Find the biaxial strain in its plane at which Al2SeS (single layer) has a band gap of 1.881 eV, within 0.020 eV. The runs use PBEsol in VASP 6.6.1. Runs are possible only at 0, +1.5, +3 and +6 %.

Start at 0 %: the result is 1.975 eV.

Too high already at the end setting: this leaves only the settings on one side. Trying +1.5 % next gives 1.882 eV. This lies within the tolerance, so the search ends after two runs.